The aim here is to find the biaxial strain in the (001) plane that gives PbZrO3 (Amm2) a mean nearest-neighbour distance of 2.1205 Å, within 0.0010 Å. I ran the calculations with MACE-MPA-0 in MACE. The settings are limited to 0, +1, +2 and +3 %, so any run has to use one of them.

I started at +1 %, which gave 2.1279 Å. The value so far is too high. Since stretching a crystal usually moves its atoms apart, I moved to 0 %, which gave 2.1210 Å. Since this lies within the tolerance, no further runs were needed. The search took two runs in total.